Crystals that contain germanium screened by maximum zone-centre phonon frequency without LO shift

This search goes through 12 crystals that contain germanium to find a maximum zone-centre phonon frequency without LO shift of 750.03 cm⁻¹, within 30.00 cm⁻¹. One candidate is calculated at a time, using WC in SIESTA 5.4.2.

Known values of the mean nearest-neighbour distance, from earlier calculations, are listed for each candidate below.

```
candidate     structure  mean nearest-neighbour distance (Å)
Zn2Ge      antifluorite                               2.5739
SiGe               Pmma                               2.3956
Ni3Ge        Cu3Au type                               2.5024
GePb2C              R3m                               2.4415
NiRuGe2          P4/mmm                               2.5659
Ge3N4            P6_3/m                               1.8508
ZnGeO2           Pmc2_1                               1.9049
BaGeF6             R-3m                               1.9539
MgGeH6              R-3                               1.7284
MgGeN2              R3m                               1.8943
Hf2SiGeO8           I-4                               1.7980
GeSnS2             R-3m                               2.7599
```

In crystals that contain germanium, as earlier results show, the maximum zone-centre phonon frequency without LO shift mostly falls as the mean nearest-neighbour distance rises: a larger mean nearest-neighbour distance goes with a lower maximum zone-centre phonon frequency without LO shift. This guides the search.

1. First comes Ge3N4, with a maximum zone-centre phonon frequency without LO shift of 873.25 cm⁻¹.
2. The value lies above the target, so the next candidate needs a larger mean nearest-neighbour distance. BaGeF6, with 1.9539 Å, gives 582.17 cm⁻¹.
3. Joining the last two results by a straight line suggests a mean nearest-neighbour distance of about 1.8944 Å. MgGeN2, at 1.8943 Å, is the nearest remaining candidate and gives 800.19 cm⁻¹.
4. Too high. The search moves to a larger mean nearest-neighbour distance and takes ZnGeO2 (1.9049 Å). Its result is 651.67 cm⁻¹.

No match was found. Judging by the results so far and the rule behind the search, the mean nearest-neighbour distance of the wanted crystal should lie between 1.8943 Å and 1.9049 Å. No candidate left to try has a mean nearest-neighbour distance in that interval. The closest was MgGeN2, at 800.19 cm⁻¹.